**Finding one of the crystals of space group Pm with the wanted volume per atom**

Which of 12 crystals of space group Pm has a volume per atom of 27.9 Å³, within 0.4 Å³? To answer this, we calculated the volume per atom of the candidates one at a time, with PBE+D3(BJ) in VASP.

Below, each candidate appears with its mean atomic mass, which was available from the outset.

```
candidate     mean atomic mass (u)
In2SbAsTe5Se                   114
Bi2SeS2                        112
Mo4Te5Se3                      105
Al4Ga2Sb3P3                     59
Cd2Hg2Te3S                     130
Zr4Se7S                         79
ScNbP2Br2                       60
HfMoS4                          67
Bi2As2Te3Se3                   119
W3MoSe6S2                       99
NbMo3Se5S3                      73
Re4Se3S5                        95
```

Among crystals of space group Pm, a higher mean atomic mass has generally gone together with a larger volume per atom in earlier results, so the search was steered accordingly. For W3MoSe6S2, the first candidate, the volume per atom turned out to be 19.2 Å³. Since the value lay below the target, the next candidate was Cd2Hg2Te3S, which has a higher mean atomic mass of 130 u, and its calculation returned 32.4 Å³. A linear estimate from the latest two points places the target at a mean atomic mass of about 119 u, and Bi2As2Te3Se3, whose mean atomic mass of 119 u is closest among those left, gave 27.8 Å³. With this result the sought crystal had been found, and no further candidates were examined.